**Maximum atomic spin moment of NbVO4 (Cmmm) as a function of biaxial strain in the (010) plane**

This search seeks the biaxial strain in the (010) plane at which the maximum atomic spin moment of NbVO4 (Cmmm) equals 1.57 μB within 0.01 μB, computed with PBEsol in VASP 6.6.1. Calculations are available only at 0, +1, +2 and +3 %.

The first run, at 0 %, gives 1.47 μB.

An end setting was tried first, and its result fell below the target. Settings on one side are left, so +2 % is run next, yielding 1.55 μB.

The last step did not go far enough. The next run, at +3 %, gives 1.58 μB.

This satisfies the tolerance, and the search is complete after three runs.